At which biaxial strain in the (001) plane does the strain normal to the plane of ZrTiZn2O6 (C2/m) come to −1.33 %, within 0.20 %? The following runs with PBE in the unnamed plane-wave code settle this. The workflow can run calculations only at -2, -1, +1 and +2 %.

The search begins with a run at −1 %, which gives 0.82 %.

The current value is too high. Since a crystal that is stretched in a plane usually gets thinner across it, the next setting has to lie on the side that corrects this, which is +1 %. It gives −0.83 %.

A linear estimate based on the last two runs points to about +1.6 %. At +2 %, the closest setting available, we obtain −1.67 %.

No available setting meets the tolerance. The neighbouring settings +1 % and +2 % bracket the target of −1.33 %, yet both miss it. Of these, +2 % comes closest with −1.67 %. Interpolating linearly between their results puts the target at about +1.6 %.